Finding a target Young's modulus among crystals that contain boron

I want to find which of 11 crystals that contain boron has a Young's modulus of 149.2 GPa, within 10.0 GPa. I calculate the Young's modulus for one candidate at a time with PET-OMat-S in UPET 0.3.1. Here is the formation energy of each candidate, as known from earlier work:

| candidate | structure | formation energy (eV/atom) |
|---|---|---|
| AlBAsN | Pmm2 | -0.2060 |
| Cu2B2Te3S | C2 | 0.0546 |
| InBAsP | R3m | 0.1220 |
| NiPdB2 | Pmn2_1 | -0.0798 |
| HfTiB2 | Pmn2_1 | -0.7572 |
| LaLuIr6B4 | P6/mmm | -0.6576 |
| GaIn2BBi4 | P3m1 | 0.3786 |
| La3Fe4Ru4B6 | Fmm2 | -0.3422 |
| Fe3B | Cmcm | -0.2144 |
| ZrWB4 | P-6m2 | -0.4717 |
| Al2B3As5 | R3m | 0.0038 |

From what I have seen before for crystals that contain boron, the Young's modulus tends to fall as the formation energy rises. I pick candidates on that basis.

The first candidate is InBAsP, and its Young's modulus comes out as 105.6 GPa. Too low. I moved to Cu2B2Te3S, whose formation energy is lower (0.0546 eV/atom), and got 109.3 GPa. To bring the value up I chose NiPdB2, whose formation energy of -0.0798 eV/atom is lower. Its result is 149.8 GPa. Close enough to 149.2 GPa. This is the one.